For CuI (zinc blende), we searched for the pressure that brings the density to 6.30 g/cm³, allowing a deviation of 0.01 g/cm³, using PBEsol as implemented in Quantum ESPRESSO 7.5. Runs are available at 0, 0.5, 1 and 2 GPa and at no other settings.

The first run, at 1 GPa, gives 6.16 g/cm³. The value so far is too low. Since pressure raises the density, the next run moved to 2 GPa, which gave 6.30 g/cm³. That result lies within the tolerance, and no further runs were needed. The search took two runs in total.